Selection of crystals of space group Amm2 by Debye temperature

The question was which of 11 crystals of space group Amm2 had a Debye temperature of 402 K, within 9 K. The Debye temperature was calculated for one candidate at a time with SevenNet-0 in SevenNet 0.13.0.

The mean nearest-neighbour distance of each candidate, known from earlier calculations, was as follows.

```
candidate    mean nearest-neighbour distance (Å)
ZrHfS3O                                     2.32
Ca8BiSb3O2                                  2.70
MgZnGe4O10                                  1.89
SrHf2PbO6                                   2.17
Ti3Co2PdGe3                                 2.47
MgZnSi4O10                                  1.75
MnFe2Ni3B6                                  1.95
MgZnSn4O10                                  2.04
BaSrRu2O6                                   2.14
BaHf2PbO6                                   2.20
Sc4ZrHfO10                                  2.06
```

The search was guided by a trend seen earlier for crystals of space group Amm2: where the mean nearest-neighbour distance was larger, the Debye temperature was mostly lower.

For the first candidate, Sc4ZrHfO10, the result was 496 K. The value lay above the target, so ZrHfS3O, with a larger mean nearest-neighbour distance (2.32 Å), followed. It gave 340 K. From the last two results, a straight line gave a mean nearest-neighbour distance of about 2.22 Å for the target. BaHf2PbO6, at 2.20 Å, was the nearest remaining crystal and gave 391 K. Taking a linear estimate through the two latest results, the target corresponded to a mean nearest-neighbour distance of about 2.17 Å. SrHf2PbO6 came nearest with 2.17 Å and gave 400 K. With this result the crystal sought was found, and no further candidates were calculated.